### A target formation energy among crystals that contain indium

We search 9 crystals that contain indium for a formation energy of −0.4863 eV/atom, within 0.0200 eV/atom. Candidates are calculated one by one with PBEsol in VASP 6.6.1. The table gives the known mean atomic mass of each candidate.

```
candidate      structure  mean atomic mass (u)
AlIn2As3           P-3m1                  80.2
GaInBi2S6          P-6m2                  79.5
In3Ag5              Amm2                 110.5
AlIn2Sb3              Pm                 103.7
Ga2InBi2P          I-4m2                 117.2
GaInSeS               Pm                  73.9
Al2Ga3InSb3N3       P31m                  65.4
YInN2              P-4m2                  57.9
GaInSeS             P2_1                  73.9
```

In crystals that contain indium, a higher mean atomic mass tends to come with a higher formation energy. Earlier results show this, and it steers the next pick.

Starting with AlIn2Sb3, we obtain −0.0785 eV/atom. The result exceeds the target, so a lower mean atomic mass is needed. GaInSeS (Pm) has 73.9 u and gives −0.4996 eV/atom. The target was −0.4863 eV/atom, and this crystal meets it. We stop after two runs.